This workflow looks for the biaxial strain in the (001) plane that brings the net spin moment per atom of CeTe (rock salt) to 0.418 μB, with a tolerance of 0.005 μB. The calculations use PBEsol in VASP. Runs are available only at the following settings: -1.5, -0.75, 0, +0.75 and +1.5 %.

The search starts at +0.75 %, where the result is 0.467 μB.
The value is too high. Since one run alone does not tell which direction lowers it, a second run follows at 0 %, giving 0.443 μB.
A straight line through the last two runs reaches the target at about −0.78 %. The nearest available setting is −0.75 %, which gives 0.418 μB.
With this result inside the tolerance, the workflow stops, having used three runs in total.

The table below lists every run described above, in the order in which it was made.

| strain (%) | net moment per atom (μB) |
|---|---|
| 0.75 | 0.467 |
| 0 | 0.443 |
| −0.75 | 0.418 |